The task is to find, among 12 crystals that contain germanium, a crystal with a shear modulus of 32.44 GPa, within 3.00 GPa. Each candidate is calculated in turn with MACE-MPA-0 in MACE 0.3.16. The table below lists the volume per atom for every candidate, taken from earlier calculations.

| candidate | structure | volume per atom (Å³) |
|---|---|---|
| Ge3Sn9O16 | C222 | 15.746 |
| WSiGe | Fmm2 | 14.368 |
| AlNi12SiGe2 | I4/mmm | 11.222 |
| PdPt7Si4Ge4 | Cm | 15.929 |
| Ge3Pb4C | Amm2 | 28.398 |
| Fe2SiGe | Pmn2_1 | 12.589 |
| RuOs3GeSn3 | P1 | 16.749 |
| GePb6C5 | P31m | 20.776 |
| Si2Ge3Pb2C | Pmm2 | 22.758 |
| CaHfRu4Ge4 | C2/m | 17.648 |
| HfNiGe2 | Pmn2_1 | 16.237 |
| Co3Mo3SiGe2 | P-6 | 12.970 |

We let earlier results for crystals that contain germanium guide the choice. In those, the ones with a larger volume per atom mostly have a lower shear modulus. First up is WSiGe. Its shear modulus is 157.38 GPa. Too high. We move to Si2Ge3Pb2C, whose volume per atom is larger at 22.758 Å³, and get 8.56 GPa. A straight line through the last two results puts the target at a volume per atom of about 21.412 Å³. Of the crystals left, GePb6C5 comes nearest, at 20.776 Å³, and gives 33.09 GPa. This is close enough, so the search ends with this crystal after three runs.